I look for the biaxial strain in the (001) plane at which the band gap of Nb2Pb2O7 (Fd-3m) comes to 1.15 eV, within 0.01 eV, using r2SCAN in VASP 6.6.1. The geometries used here had been relaxed with PBE in advance. I could only run the calculations at -2.4, -1.6, -0.8 and 0 %.

My first run is at 0 % and yields 1.22 eV. At the extreme setting used first, the computed value is too high. The remaining settings lie on a single side, and -0.8 % is taken next. It gives 1.19 eV. The last two runs, joined by a straight line, point to about -1.87 %. I take -1.6 % as the nearest setting and obtain 1.15 eV. This result is within the tolerance, which ends the search after three runs.